The task is to find the biaxial strain in the (001) plane at which LaH2 (fluorite) has an in-plane stress of 0.9 GPa, to within 0.1 GPa. The in-plane stress is calculated with PBE in SIESTA 5.4.2. Calculations can only be carried out at the following settings: -1, -0.5, +0.5 and +1 %.

The search begins with a run at −1 %, which gives −0.9 GPa. It is known that more stretching needs more tensile stress. Since the value so far is too low, this points the search toward −0.5 %, and that setting gives −0.4 GPa.

A straight line through the last two runs reaches the target at about +0.80 %. The nearest available setting is +1 %, which gives 0.8 GPa. This is within the tolerance of the target, so the search ends here.

For reference, all runs from this solution are collected here in the order they were carried out.

```
strain (%)  in-plane stress (GPa)
−1                           −0.9
−0.5                         −0.4
1                             0.8
```